Calculations with r2SCAN in VASP 6.6.1 are used to determine the biaxial strain in the (111) plane at which BaTaO3 (cubic perovskite) has a density of 9.04 g/cm³, to within 0.02 g/cm³. It should be kept in mind that the calculations were restricted to -2, -1, 0, +1 and +2 %.

At 0 %, the initial run returns 8.85 g/cm³. The current value is too low, and the physics offers a clear guide here: stretching a crystal usually lowers its density. Following this, the search turns to -1 %, where the value is 8.95 g/cm³.

The last two runs, joined by a straight line, point to roughly -1.9 %. At -2 %, the closest setting available, the value is 9.04 g/cm³. With the result now inside the tolerance, the search ends. It required three runs in all.